Finding the biaxial strain in the (001) plane at which Cr3GaB4 (Pmmm) has the desired mean nearest-neighbour distance

The aim is to find the biaxial strain in the (001) plane at which the mean nearest-neighbour distance of Cr3GaB4 (Pmmm) comes to 1.958 Å, within 0.001 Å. Calculations with revTPSS in VASP are used for this. The available settings are limited to 0, +1.2, +2.4 and +3.6 %, and no runs can be made at other values.

Starting at +1.2 %, the result is 1.953 Å. The value obtained is too low. Physically, stretching a crystal usually moves its atoms apart. The search accordingly proceeds to +2.4 %, with a result of 1.956 Å. By a linear estimate from the last two runs, the target lies near +3.2 %. The closest available setting, +3.6 %, gives 1.958 Å. This agrees with the target of 1.958 Å within the tolerance. The search stops.